The aim is the pressure at which InPd (CsCl type) has a density of 10.942 g/cm³ (tolerance 0.030 g/cm³). Runs were done with r2SCAN in GPAW. The setting can only take the values 0, 3, 6 and 9 GPa.

The initial calculation at 0 GPa gives 10.500 g/cm³. The last value is too low, and pressure raises the density. The next setting is therefore 6 GPa, with a result of 10.933 g/cm³. That is within the tolerance of the target, so the search stops here after two runs.